Using PBE in VASP, we searched for the biaxial strain in the (100) plane at which the in-plane stress of BaHfFe2Si2 (P4mm) came to 1.883 GPa, within 0.200 GPa. Because runs were possible at -1.6, -0.8, +0.8 and +1.6 % only, the search was restricted to this set of settings.

A first run was made at -0.8 %. It gave -1.051 GPa. At this point the value was too low. From physics, more stretching needs more tensile stress. Following this, +0.8 % was run next and gave 0.995 GPa. From a straight line through the two most recent runs, the target lay at about +1.49 %. The next run was made at +1.6 %, the nearest available setting, and gave 1.944 GPa. Since this lay within the tolerance, no further runs were needed, and three runs had been made in total.